Out of 9 crystals that contain aluminium, I looked for one with an elastic constant C12 of 48.8 GPa, within 3.0 GPa. Each candidate was calculated in turn using PET-MAD-S 1.6+D3(BJ) in UPET. The following table shows the formation energy of each candidate, which was obtained in earlier calculations.

| candidate | structure | formation energy (eV/atom) |
|---|---|---|
| AlGaInAs3 | P3m1 | -0.4466 |
| AlGaSbAs | R3m | -0.3568 |
| AlInSbAs | P3m1 | -0.3095 |
| Al4GaN5 | R3m | -1.4852 |
| ScAl2InN4 | R3m | -1.2419 |
| AlIn4As5 | R3m | -0.3980 |
| AlGa4Sb5 | I-4 | -0.2146 |
| AlCd2AgS4 | I-42m | -0.9159 |
| GaAlAs2 | P3m1 | -0.5080 |

For crystals that contain aluminium, earlier results suggest that a higher formation energy usually goes with a lower elastic constant C12. This trend helped to decide which candidate to try next.

1. First, AlIn4As5 was calculated, and the result is 43.2 GPa.
2. As this is too low, a crystal with a lower formation energy was needed, and AlGaInAs3, at -0.4466 eV/atom, gives 40.5 GPa.
3. For AlGaInAs3 the value went the wrong way, which shows that the formation energy does not decide everything. The search carries on from here. Since the result is too low, I moved to AlCd2AgS4, whose formation energy is lower at -0.9159 eV/atom, and this gives 58.4 GPa.
4. Since the result is too high, I moved to GaAlAs2, whose formation energy is higher at -0.5080 eV/atom, and this gives 47.1 GPa.

This lies close enough to the target of 48.8 GPa, so the search ended with this crystal after four runs.